Which of these 14 crystals that contain magnesium has a band gap of 4.9 eV, within 0.2 eV? We calculate the band gap for one candidate at a time, using HSE06 in VASP 6.6.1. Before these calculations, the crystal structures had been relaxed with a different method, PBEsol. For every candidate, the mean atomic mass is known in advance:

| candidate | structure | mean atomic mass (u) |
|---|---|---|
| MgCd4Te3Se2 | I-4m2 | 101 |
| MgScGaO4 | R3m | 29 |
| Mg2SiO4 | spinel | 20 |
| MgHf2ZnAl8N12 | Cm | 35 |
| MgCdS2 | P4/mmm | 50 |
| Mg2SbCl | R3m | 51 |
| Mg3CdTe3Se | Pmm2 | 81 |
| Mg2TiO4 | P-3m1 | 23 |
| MgHfN2 | I4_1/amd | 58 |
| K2Mg2SbP | Imma | 47 |
| MgZn3O4 | Amm2 | 36 |
| MgZn3Te4 | P-43m | 91 |
| Mg4Te2SeS | P-42m | 58 |
| Mg4HgSe2S3 | R3m | 55 |

Here is a helpful pattern from earlier results: among crystals that contain magnesium, the band gap mostly falls as the mean atomic mass rises. So we let the mean atomic mass guide our choice.

The first candidate is MgHfN2, which gives 1.8 eV. We are below the target, which points to a lower mean atomic mass. The next candidate is Mg2SiO4, with a mean atomic mass of 20 u, and it gives 6.8 eV. With a straight line through the last two results, the target should be at a mean atomic mass of about 34 u. Nearest to that among the rest is MgHf2ZnAl8N12, at 35 u, which gives 4.8 eV. This is the one we were after, with the target of 4.9 eV met, and the search ends after three runs.